## On the pressure at which Si5Sn2C (Cmm2) attains a set lattice parameter b

For Si5Sn2C (Cmm2), the pressure is varied until the lattice parameter b equals 7.68 Å within 0.01 Å. All runs use PET-OMat-S in UPET 0.3.1. Calculations are possible at 0, 1, 2, 3 and 4 GPa and at no other setting.

The first run is made at 0 GPa. Result: 7.80 Å. So far the result is too high. It is known that pressure usually shortens the lattice parameters. The next setting was therefore 2 GPa, which gave 7.74 Å. A linear estimate from the last two runs puts the target near 4.0 GPa. The closest setting available is 4 GPa, which gives 7.68 Å. This result lies within the tolerance, so no further runs are needed. Total: three runs.

All runs described above are listed below in the order in which they were made.

```
pressure (GPa),b (Å)
0,7.80
2,7.74
4,7.68
```